Using PBEsol in GPAW 26.7.0, we search for the share of Hf replaced by Ti at which the density of HfO2 (P4_2/nmc) lies within 0.300 g/cm³ of 9.680 g/cm³. The setting cannot be varied freely here, because results can be obtained at 0, 25, 50, 75 and 100 % and at no other values.

At 25 %, the starting point, the result is 9.126 g/cm³.

This is too low, and a single run does not tell us which way to go, so we make a second run at 0 %. It gives 10.666 g/cm³. The settings 0 % and 25 % are neighbours among those available, and the target of 9.680 g/cm³ lies between their results, yet neither result falls within the tolerance. The closer of the two is 25 %, with 9.126 g/cm³. A straight line drawn between the two results would reach the target at about 16 %.